Using PW91 in GPAW, we calculate the band gap of 13 crystals that contain zinc one at a time until we find one that reaches 1.458 eV within 0.060 eV. Before these calculations were made, the crystal structures had been relaxed with a different method, PBE. The mean atomic mass of each candidate is known beforehand and is listed below.

| candidate | structure | mean atomic mass (u) |
|---|---|---|
| Zn2GeSnN4 | Pc | 47.27 |
| ZnCd3Se4 | Cm | 89.81 |
| Mg3Zn2CdTe6 | Pm | 90.14 |
| Zn3Be2Hg3S8 | P3m1 | 67.03 |
| Ca3Zn6Bi2As3P | P31m | 79.08 |
| Zn2Hg2Te3Se | Pmm2 | 124.21 |
| MgZn5TeS5 | P3m1 | 53.26 |
| ZnCdTeSe | R3m | 96.09 |
| Mg3Zn5O8 | Pm | 32.99 |
| ZnCd2Te3 | P3m1 | 112.17 |
| MgZn2O3 | Imm2 | 33.84 |
| Zn3Hg3Sn2S8 | P3m1 | 80.74 |
| Zn2Ge2Te3Se | P4/mmm | 92.22 |

For crystals that contain zinc, earlier results suggest that the mean atomic mass and the band gap tend to move in opposite directions: a higher mean atomic mass mostly comes with a smaller band gap. This helps us choose among the candidates.

For the first candidate, Zn3Be2Hg3S8, the band gap comes to 0.276 eV. Since the value is too low, the search turns to a lower mean atomic mass, choosing Mg3Zn5O8 (32.99 u). It gives 1.523 eV. By a linear estimate from the last two results, the target should lie at a mean atomic mass of about 34.76 u. The candidate left that comes nearest is MgZn2O3, with 33.84 u, and its result is 1.453 eV. Since this is within the tolerance of the target, this crystal is the one we were looking for.